## Finding the strain along [001] under uniaxial stress that gives MnFeCo3Ni3 (P4mm) a chosen density

In this search, the setting that changes is the strain along [001] under uniaxial stress, and the goal is a density of 8.741 g/cm³ for MnFeCo3Ni3 (P4mm), within 0.006 g/cm³. All runs use CHGNet 0.3.0 in the chgnet package. The calculations can only be carried out at a fixed set of settings, namely 0, +1.5, +3 and +4.5 %.

We begin at 0 %, which gives 8.813 g/cm³. It is known that stretching a crystal usually lowers its density. Because the result obtained so far is too high, the next run uses +1.5 %, and it yields 8.789 g/cm³. Following a straight line through the latest two runs leads to roughly +4.5 %. At +4.5 %, the closest setting, the value is 8.697 g/cm³. A linear estimate from the last two runs puts the target near +3.1 %. The nearest setting we can use is +3 %, and it yields 8.743 g/cm³. The value now falls within the accepted range around the target, so the search is complete after four runs.